Candidates among crystals that contain titanium for a chosen mean nearest-neighbour distance

This entry records a search among 14 crystals that contain titanium for one with a mean nearest-neighbour distance of 2.060 Å, within 0.040 Å. Candidates are calculated one after another with PET-OMat-S, using UPET 0.3.1. The candidates are listed below with their mean atomic mass, which is already known.

```json
[
  {"candidate": "HfTiCuBi3", "structure": "Pmm2", "mean atomic mass (u)": 153},
  {"candidate": "TiSb2", "structure": "I4/mcm", "mean atomic mass (u)": 97},
  {"candidate": "Ti2NiRuSi2", "structure": "P2_1/m", "mean atomic mass (u)": 52},
  {"candidate": "LaTiBi2O6", "structure": "R3", "mean atomic mass (u)": 70},
  {"candidate": "ZrHf2TiWN5", "structure": "Imm2", "mean atomic mass (u)": 75},
  {"candidate": "MgTiN2", "structure": "P3m1", "mean atomic mass (u)": 25},
  {"candidate": "ZrTi2WSi4", "structure": "Pm", "mean atomic mass (u)": 60},
  {"candidate": "Ti2Nb2C3N", "structure": "I4/mmm", "mean atomic mass (u)": 41},
  {"candidate": "Ti2PtWSi4", "structure": "Pm", "mean atomic mass (u)": 73},
  {"candidate": "TiNbAl2Cu4", "structure": "P4/mmm", "mean atomic mass (u)": 56},
  {"candidate": "Ti2Nb2VN5", "structure": "I4mm", "mean atomic mass (u)": 40},
  {"candidate": "Ti7Nb2", "structure": "P-6m2", "mean atomic mass (u)": 58},
  {"candidate": "Y2Zr3Hf2Ti", "structure": "Fmm2", "mean atomic mass (u)": 107},
  {"candidate": "Hf2TiNbO8", "structure": "Cmm2", "mean atomic mass (u)": 52}
]
```

For crystals that contain titanium, previous results suggest that the mean nearest-neighbour distance is mostly larger when the mean atomic mass is higher, and the candidates are chosen with this in mind.

The search starts with TiSb2, which gives 2.904 Å.

This is too high, so a crystal with a lower mean atomic mass is tried next: MgTiN2, whose mean atomic mass is 25 u. It gives 2.034 Å.

With this result the crystal sought has been found, and the search ends.